## Finding the biaxial strain in the (100) plane at which BiSb3Te5Se (Cm) reaches a target in-plane stress

For BiSb3Te5Se (Cm), the biaxial strain in the (100) plane is varied until the in-plane stress comes to −1.5 GPa, within 0.1 GPa. The calculations use MACE-MPA-0+D3(BJ) in MACE. No settings other than -2.4, -1.2, +1.2 and +2.4 % can be run.

Starting at +1.2 % gives 0.6 GPa.

More stretching needs more tensile stress. With the value too high, −2.4 % is the next setting, and it yields −1.5 GPa. This matches the target within tolerance. Two runs in total.